Among 9 films that contain copper, the one sought has an electron affinity of 3.83 eV, allowing 0.04 eV. Its electron affinity is obtained candidate by candidate with LDA in GPAW. Relaxed structures served as input, obtained beforehand with PBEsol.

Each candidate's band gap, taken from earlier calculations, is shown in the following table.

\begin{tabular}{lrrr}
\hline
candidate & crystal structure & film & band gap (eV) \\
\hline
LiCuBr2(100) & Pmn2\_1 & 4.0 Å & 2.31 \\
AlCuSe2(110) & I-42d & 5.9 Å & 0.63 \\
GaCuS2(11-20) & P3m1 & 3.7 Å & 1.96 \\
CuInS2(110) & I-42d & 3.9 Å & 1.42 \\
GaCuSe2(110) & I-42d & 4.0 Å & 1.83 \\
InCuSe2(11-20) & R3m & 8.2 Å & 0.28 \\
MgCu2O3(100) & Pmmn & 8.0 Å & 0.18 \\
Li3Cu2I5(110) & – & 10 Å, Cu at the surface & 1.48 \\
Cu2O(111) & Pn-3m & 12.2 Å & 0.53 \\
\hline
\end{tabular}

Among films that contain copper, a larger band gap has mostly gone with a smaller electron affinity in earlier results, and the search uses this to choose.

For MgCu2O3(100), the first candidate, the calculation gives 4.66 eV. Since the result exceeds the target, CuInS2(110) follows, its band gap being larger at 1.42 eV. The result is 4.06 eV. The last two points, taken on a straight line, suggest a band gap of about 1.90 eV. The best remaining match is GaCuS2(11-20), with 1.96 eV, and its result is 3.81 eV. That value meets the target of 3.83 eV, so this crystal is the one looked for.